Adjusting biaxial strain in the (0001) plane to obtain a given density for LaAgSO (P3m1)

The aim is to find, by calculation with PET-OMat-S in UPET, the biaxial strain in the (0001) plane for which the density of LaAgSO (P3m1) equals 5.41 g/cm³ within 0.01 g/cm³. Calculations are available at -1.6, -0.8, 0, +0.8 and +1.6 % and at no other settings.

At +1.6 %, the starting point, the result is 5.35 g/cm³. So far the result is too low. It is known that stretching a crystal usually lowers its density, and this points the search toward +0.8 %. The value there is 5.42 g/cm³. Here the result agrees with the target of 5.41 g/cm³ to within the tolerance, and the search closes after two runs.